Suppose we need the density of CdP2 (Pna2_1) to be 4.28 g/cm³, within 0.01 g/cm³. We find the biaxial strain in the (001) plane that achieves this by calculating with PBEsol in the unnamed code at one setting after another. The calculations can only be run at the following settings: -2.4, -1.2, 0, +1.2 and +2.4 %.

We begin at +2.4 % and obtain 4.14 g/cm³.

The result so far is too low. Since stretching a crystal usually lowers its density, the next setting should lie on the side that corrects this, so we ran +1.2 %, which gave 4.18 g/cm³.

That was a step the right way, yet too small. The next run is further on, at 0 %, and it yields 4.23 g/cm³.

From a linear estimate based on the last two runs, about -1.2 % should reach the target. The closest setting available is -1.2 %, giving 4.28 g/cm³.

This meets the target within the tolerance, and the search stops here. All together, four runs were made.